# The transverse speed of sound of crystals of two elements and the search for a target value

We searched 17 crystals of two elements for one with a transverse speed of sound of 1.94 km/s, within 0.10 km/s. Each candidate was calculated in turn with PBEsol in the unnamed code. We list below the mean nearest-neighbour distance of each candidate. The values come from earlier calculations.

| candidate | structure | mean nearest-neighbour distance (Å) |
|---|---|---|
| Cu5Ag | P4/mmm | 2.517 |
| MgIn3 | Cu3Au type | 3.231 |
| GeC | wurtzite | 1.973 |
| Ta3Mo | P4/mmm | 2.804 |
| TiMo6 | C2/m | 2.684 |
| MoO3 | ReO3 type | 1.894 |
| Fe3O4 | Fd-3m | 1.924 |
| Ta2Pt | I4/mcm | 2.674 |
| MgAu | CsCl type | 2.821 |
| BaAs | P-6m2 | 2.965 |
| Ta6V7 | R-3m | 2.609 |
| HfH2 | I4/mmm | 2.030 |
| YZn | CsCl type | 3.049 |
| BaBi | P-6m2 | 3.373 |
| Al3Fe4 | I4/mmm | 2.457 |
| CrPt4 | I4/m | 2.697 |
| ThNi2 | cubic Laves | 2.697 |

The choice of candidates followed a trend from earlier results for crystals of two elements. In these, the transverse speed of sound mostly falls as the mean nearest-neighbour distance rises. The first calculation, for BaAs, gives 1.81 km/s. To raise the result, we chose MgAu, whose mean nearest-neighbour distance is smaller (2.821 Å). This gives 1.74 km/s. The result for MgAu runs against the expected trend. So the mean nearest-neighbour distance does not fully determine the outcome. To raise the result, we chose CrPt4, whose mean nearest-neighbour distance is smaller (2.697 Å). This gives 2.45 km/s. A linear estimate places the target near a mean nearest-neighbour distance of 2.786 Å. The closest remaining candidate is Ta3Mo, with 2.804 Å, which gives 1.96 km/s. The result lies within the tolerance. This crystal is the one sought for a target of 1.94 km/s, found after four runs.